# Search among crystals that contain silicon for a prescribed band gap

The band gap of 13 crystals that contain silicon is computed candidate by candidate at the HSE06@PBE level in GPAW until a value of 4.5 eV within 0.2 eV is obtained. The crystal structures had been relaxed beforehand with r2SCAN. Known values of the mean atomic mass are given for all candidates in the following table.

| candidate | structure | mean atomic mass (u) |
|---|---|---|
| Si9Sn | I-4 | 37.1 |
| SiGeN2O | P2_1 | 28.9 |
| ZrHfSi2O8 | Imm2 | 37.8 |
| Hf2SiSnO8 | Imm2 | 52.6 |
| Sr2AlGaSi2H2 | Pm | 41.3 |
| Si2SnO6 | C2 | 30.1 |
| Zr3SiO8 | P2/m | 35.8 |
| Si3Ge5 | Cm | 55.9 |
| Si3Ge2O10 | Imm2 | 26.0 |
| K6Au2Si3Ge5 | Pm | 67.2 |
| ZrSiO4 | I4_1/amd | 30.6 |
| Si2GeO6 | C222 | 25.0 |
| HfSiC2 | P6_3mc | 57.6 |

Among crystals that contain silicon, a smaller band gap has mostly been found together with a higher mean atomic mass in earlier work. The selection is guided accordingly.

The first candidate, K6Au2Si3Ge5, yields a band gap of 1.1 eV.

The value falls short of the target, so a candidate with a lower mean atomic mass is chosen. For Hf2SiSnO8 (52.6 u), 4.4 eV is obtained.

The target of 4.5 eV is thus met by this crystal, and no further candidates were examined.